The question was which of 10 crystals of space group C222_1 that contain oxygen had a lattice parameter c of 7.3486 Å, within 0.0700 Å. We calculated the lattice parameter c one candidate at a time, with MACE-MPA-0 in MACE.

We already had the mean atomic mass of all candidates. Here it is.

\begin{tabular}{lr}
\hline
candidate & mean atomic mass (u) \\
\hline
SrMnO3 & 38.1 \\
Li2CdSiO4 & 27.3 \\
LuSc2TaO7 & 50.7 \\
Na2CdSiO4 & 31.3 \\
Lu3TaO7 & 74.4 \\
AlPO4 & 20.3 \\
Na2ZnSiO4 & 25.4 \\
Y3TaO7 & 50.9 \\
Na2MgSiO4 & 20.3 \\
GeO2 & 34.9 \\
\hline
\end{tabular}

Among crystals of space group C222_1 that contain oxygen, a higher mean atomic mass had mostly gone with a larger lattice parameter c in earlier results. We used this to choose.

The first candidate was Li2CdSiO4. Its lattice parameter c came out as 6.4274 Å. The result was below the target. We chose LuSc2TaO7, whose mean atomic mass was higher at 50.7 u. It gave 7.3023 Å. This was the crystal we were looking for. The search stopped.